Here is how I searched 11 crystals of space group P6/mmm for a mean nearest-neighbour distance of 2.522 Å, to within 0.020 Å. Each candidate was calculated separately with MACE-MPA-0 in MACE 0.3.16. These are the candidates, each with its known mean atomic mass:

```
candidate  mean atomic mass (u)
TaB2                       67.5
GdAg3Si2                   89.5
LaPt3B                    147.0
YGa2                       76.1
ScGa2                      61.5
LaFe3Si2                   60.4
ScPt5                     170.1
CoSi2                      38.4
LaRu3B2                    77.3
LaGa2                      92.8
AlCo                       43.0
```

I chose with one rule in mind: for crystals of space group P6/mmm, earlier results show the mean atomic mass and the mean nearest-neighbour distance mostly rise together, so a higher mean atomic mass points to a larger mean nearest-neighbour distance.

First up was YGa2, at 2.691 Å. The result exceeded the target, and a candidate with a lower mean atomic mass was chosen, AlCo at 43.0 u. This gave 2.438 Å. Following a straight line through the last two results, the target lies at a mean atomic mass of about 54.0 u. The nearest crystal left is LaFe3Si2 (60.4 u), and its result was 2.512 Å. The calculation for LaFe3Si2 gives 2.512 Å, which meets the target. That was after three runs.